We ask at which thickness of a film with (110) faces the ionisation energy of BeTe (zinc blende) reaches 5.399 eV within 0.010 eV, and answer this with PBE calculations in GPAW. A relaxation with PBEsol provides the crystal structures used here. We compute this quantity only at 5.9, 9.9, 13.9 and 17.8 Å.

We start at 9.9 Å and obtain 5.247 eV. This lies below the target, and one point cannot show how the value changes, so a second run follows at 17.8 Å. It gives 5.178 eV. Since the step points in the wrong direction, we reverse and calculate at 5.9 Å, which gives 5.398 eV. This run satisfies the tolerance and completes the search.

The following table collects every run in the order we carried it out.

```json
[
  {"thickness (Å)": 9.9, "ionisation energy (eV)": 5.247},
  {"thickness (Å)": 17.8, "ionisation energy (eV)": 5.178},
  {"thickness (Å)": 5.9, "ionisation energy (eV)": 5.398}
]
```